### Finding a target effective electron mass among crystals that contain chromium

We are looking among 9 crystals that contain chromium for one with an effective electron mass of 1.546 mₑ, give or take 0.060 mₑ. Candidates are calculated one by one with r2SCAN+rVV10 in the unnamed code. For each candidate, the band gap from earlier calculations is listed below.

| candidate | structure | band gap (eV) |
|---|---|---|
| MnCrAl2Cl4O4 | Fmm2 | 0.51 |
| CrMoO6 | Pm | 2.25 |
| Cr3WO12 | Pm | 1.47 |
| RbVCrO6 | Imma | 0.79 |
| Cr2SiGeS6 | R3 | 1.27 |
| Cr2SiGeSe6 | R3 | 1.23 |
| MnCr2S4 | spinel | 1.07 |
| CrClO | Pmmn | 1.55 |
| CrTeO6 | Pm | 1.36 |

For crystals that contain chromium, earlier results point to a trend: the band gap and the effective electron mass mostly rise together. So a larger band gap suggests a larger effective electron mass, and we pick accordingly.

The first candidate is CrTeO6, and its effective electron mass comes out at 0.985 mₑ.

That is too low, so we move to a crystal with a larger band gap: CrClO, at 1.55 eV. It gives 1.552 mₑ.

The search is done, since this crystal is the match. Total: two runs.